BaSn2PbO6 (P4/mmm): the strain along [110] under uniaxial stress required for a given minimum direct gap

The question was at which strain along [110] under uniaxial stress the minimum direct gap of BaSn2PbO6 (P4/mmm) reaches 2.54 eV, within 0.01 eV. It was answered by calculations with r2SCAN in VASP. The settings at which runs are possible are limited to -1.6, -0.8, 0, +0.8 and +1.6 %.

The search was started at 0 %, where 2.62 eV was obtained.

Too high a value was obtained, and one run does not show which way to go. A second run at +0.8 % gave 2.54 eV.

The target of 2.54 eV is met within the tolerance, so no further runs were needed.